Using the unnamed code and PBE, we search for the biaxial strain in the (0001) plane at which Mg3Zn2O5 (R-3m) reaches a mean nearest-neighbour distance of 2.1197 Å within 0.0020 Å. Calculations are available only at the following settings: -4.5, -3, -1.5 and 0 %.

Starting at 0 %, the calculation yields 2.1352 Å.

So far the result is too high. We know that stretching a crystal usually moves its atoms apart. Following that, the next run uses −3 % and yields 2.1035 Å.

Next, a straight line through the two latest points suggests about −1.5 %. The nearest available choice, −1.5 %, yields 2.1192 Å.

We have reached the target of 2.1197 Å within the tolerance, so we stop.